Among 10 point defects in crystals that contain sulfur, I searched for one with a change in volume per atom of -0.497 %, within 0.060 %. The calculations used PET-OMat-S+D3(BJ) in UPET, one candidate per run.

Here is the distance to the site's neighbours of each candidate, taken from earlier calculations.

```
candidate	crystal structure	defect	mean distance to neighbours (Å)
Sb2TeSeS	P-1	Br-doped, cell of 30 atoms	3.03
WMoTeS3	P3m1	As-doped, cell of 24 atoms	2.56
Ga2In2Se3S	P3m1	16.7% As	2.41
BeGeS3	R3m	B-doped, cell of 35 atoms	2.62
In4TeSe2S	P3m1	Br-doped, cell of 32 atoms	2.85
SnSeS	P6_3mc	25% Sb, +1.6% biaxial strain in the (0001) plane	2.74
ZnCd2SeS2	Imm2	P-doped, cell of 30 atoms	2.39
MoSeS	P-3m1	Re-doped, −3% biaxial strain in the (0001) plane, cell of 24 atoms	2.44
ZrHf2Se3S3	P3m1	12.5% Nb	2.57
WS2	P6_3/mmc	6.25% Br, +2.4% biaxial strain in the (0001) plane	2.62
```

The choice was guided by earlier results for point defects in crystals that contain sulfur. In those, a larger distance to the site's neighbours mostly came with a larger change in volume per atom.

Re-doped MoSeS came first. Its change in volume per atom is 0.173 %. Too high, so I picked P-doped ZnCd2SeS2, whose distance to the site's neighbours is smaller at 2.39 Å. Its result is -0.595 %. The linear estimate from the last two results points to a distance to the site's neighbours near 2.40 Å. The closest remaining candidate is Ga2In2Se3S with 16.7% As, with 2.41 Å. Its result is -0.495 %. So this is the crystal that meets -0.497 %.